**Control of the strain normal to the plane of AlPt (CsCl type) by the biaxial strain in the (001) plane**

Calculations with PBE in VASP are used to find the biaxial strain in the (001) plane that brings the strain normal to the plane of AlPt (CsCl type) to −2.9 %, within 0.3 %. Calculations are available only at the following settings: -1.5, -0.75, +0.75 and +1.5 %.

At −0.75 %, the first run yields 1.4 %. The value so far is too high. Since a crystal that is stretched in a plane usually gets thinner across it, the next run uses +0.75 %, which gives −1.2 %. A linear estimate from the last two runs points to about +1.73 %. The closest setting available is +1.5 %, which gives −2.8 %. The value falls inside the tolerance around the target, −2.9 %, and the search ends.

The complete sequence of runs is summarised below.

| strain (%) | normal strain (%) |
|---|---|
| −0.75 | 1.4 |
| 0.75 | −1.2 |
| 1.5 | −2.8 |